### Finding the biaxial strain in its plane that gives Al2SeS (single layer) a chosen mean nearest-neighbour distance

This search looks for the biaxial strain in its plane that gives Al2SeS (single layer) a mean nearest-neighbour distance of 2.3893 Å, to within 0.0020 Å. Each run is a PBEsol calculation in Quantum ESPRESSO 7.5. Calculations are available only at 0, +1, +2 and +3 %.

The first run, at +3 %, gives 2.4111 Å. The result so far was too high. Since stretching a crystal usually moves its atoms apart, the next run used +2 %. It gave 2.4004 Å.

A straight line through the last two runs reaches the target at about +1.0 %. The nearest available setting is +1 %. It gives 2.3899 Å. This is close enough to the target. The search took three runs in all.

The runs are collected in the table below. They are listed in the order in which they were carried out.

| strain (%) | mean nearest-neighbour distance (Å) |
|---|---|
| 3 | 2.4111 |
| 2 | 2.4004 |
| 1 | 2.3899 |